Determination of the biaxial strain in the (001) plane that sets the density of GaAlSb2 (Cm)

The task is to find the biaxial strain in the (001) plane at which the density of GaAlSb2 (Cm) reaches 4.948 g/cm³, within 0.007 g/cm³. This is determined by calculations with LDA in VASP 6.6.1. Calculations are available only at the following settings: 0, +0.8, +1.6 and +2.4 %.

The first run, at 0 %, gives 4.994 g/cm³.

The current result is too high. Since stretching a crystal usually lowers its density, the next run uses +0.8 %, on the side this indicates. It gives 4.947 g/cm³. The deviation from the target is within the tolerance, which ends the search.